Among 10 crystals of space group R-3m, one with a Drude plasma energy of 5.536 eV, within 0.100 eV, is sought. Calculations with PBEsol in VASP 6.6.1 are run one candidate at a time.

Earlier calculations give the Fermi velocity of each candidate. The table lists these values.

```
candidate  mean Fermi velocity (×10⁵ m/s)
Hf2GaC                                6.1
Sc2GeS                                4.3
Ti2GaC                                4.3
MgIn                                 12.0
TaMo3                                 7.5
NiPt                                  3.3
La2CCl                                5.0
GaAgTe2                               7.3
TiAlC2                                4.7
Al2AsP                                7.2
```

Among crystals of space group R-3m, a higher Fermi velocity mostly goes with a higher Drude plasma energy. This follows from earlier results and guides the search.

1. We start with GaAgTe2, which gives 5.928 eV.
2. The result is above the target. The next choice is Al2AsP, with a lower Fermi velocity of 7.2 ×10⁵ m/s. It gives 5.468 eV.

The result for Al2AsP is 5.468 eV, which meets the target of 5.536 eV. The search needed two runs.